Here, 14 crystals of three elements are candidates, and the task is to find one whose density is 5.2 g/cm³, within 0.3 g/cm³. Density is calculated for each in turn with PBEsol in VASP.

The table lists the mean atomic mass of each candidate, which is already known.

```
candidate           mean atomic mass (u)
CrGaF5 (Immm)                         31
Ge3Sn4C (Pm)                          88
CuAg5Sn2 (P2_1/m)                    105
Co2NiSe4 (spinel)                     70
CoNi2Si6 (I4/mmm)                     38
Ga2BiAs (P-4m2)                      106
HfSnO4 (I4_1md)                       60
Li2CuSb (F-43m)                       50
SnPb4S5 (C2/m)                       111
FeTeS (Pmn2_1)                        72
Ta2SeC (Imm2)                        113
Al4Ga3Tl (R-3m)                       65
RuWGe2 (Heusler)                     108
CsZnBr3 (P6_3/mmc)                    88
```

Among crystals of three elements, a higher mean atomic mass has mostly gone with a higher density in earlier results. The search uses this as a guide. SnPb4S5 is the first candidate. Its density is 7.3 g/cm³. Too high. Next comes Ge3Sn4C, whose mean atomic mass is lower at 88 u, and it gives 5.8 g/cm³. From a linear estimate through the last two results, the target lies near a mean atomic mass of 79 u. The closest remaining candidate is FeTeS, at 72 u, giving 7.2 g/cm³. Against the rule of thumb, FeTeS lies further from the target, which shows that mean atomic mass alone does not decide. The search continues. Since the result is too high, Li2CuSb is chosen for its lower mean atomic mass (50 u). It gives 5.4 g/cm³. With the target of 5.2 g/cm³ met within the tolerance, this crystal is the one that was looked for.